The question was which of 15 crystals that contain indium had a maximum zone-centre phonon frequency without LO shift of 677 cm⁻¹, within 20 cm⁻¹. We calculated the maximum zone-centre phonon frequency without LO shift one candidate at a time, with PET-OMAD-S in UPET. The bulk modulus of every candidate was already known from earlier calculations. Here they are.

```
candidate       structure  bulk modulus (GPa)
In5SbAs4             Imm2               49.77
LiInO2           I4_1/amd              114.21
TiInAu       half-Heusler              120.55
Zr2Al3In3           P-4m2               91.71
ZnInSbTe              R3m               43.41
Al4GaIn2As7          Imm2               61.86
ScAl2InN4            P2/m              218.96
InI                  Cmcm               18.67
GaInSb2              R-3m               54.63
GaIn3As3N            Pmm2               68.44
AlGa2InAs4          P-42m               60.65
AlIn4P5               I-4               68.09
In7Sb4As3              Cm               44.86
GaIn2As2N            Imm2               73.41
HfIn3N4             Pm-3m              184.03
```

Among crystals that contain indium, a higher bulk modulus had mostly gone with a higher maximum zone-centre phonon frequency without LO shift in earlier results. We used this to choose.

The search began with Zr2Al3In3, which gave 259 cm⁻¹. The value fell short, so we moved to a higher bulk modulus. HfIn3N4, at 184.03 GPa, gave 476 cm⁻¹. Too low. The next candidate needed a higher bulk modulus. ScAl2InN4 had 218.96 GPa and gave 668 cm⁻¹. This was the one. It met the target of 677 cm⁻¹, and the search ended after three runs.